# Search over pressure for a target mean nearest-neighbour distance in ZrO2 (fluorite)

At which pressure does the mean nearest-neighbour distance of ZrO2 (fluorite) come to 2.2198 Å, within 0.0009 Å? This is determined by calculations with PBE in SIESTA 5.4.2. Runs can only be made at the following settings: 0, 2, 4 and 6 GPa.

Run 1 at 4 GPa: 2.2075 Å.

The result so far is too low, and pressure usually brings the atoms closer together. On that basis the search continues with 0 GPa, which returns 2.2196 Å.

This is within tolerance of the target, and the search ends.